Using PBE in FLEUR, I look for the share of Nb replaced by V at which TaNbN2 (P31m) reaches a density of states near the Fermi level of 0.147 states/eV per atom, within 0.008 states/eV per atom. I can run calculations only at the following settings: 0, 33.3, 66.7 and 100 %.

I start at 0 % and obtain 0.122 states/eV per atom. My first run used the setting at one end of the range, and its result came out too low. That leaves only settings on one side, so I ran 66.7 % next, which gives 0.197 states/eV per atom.

From a straight line through the last two points, the target lies at roughly 22 %. I use 33.3 % and get 0.164 states/eV per atom. I found no setting that works. The target of 0.147 states/eV per atom lies between the results for 0 % and 33.3 %, which are neighbours in the list, yet both miss the tolerance. Closest: 33.3 %, with 0.164 states/eV per atom. Linear interpolation puts the target near 20 %.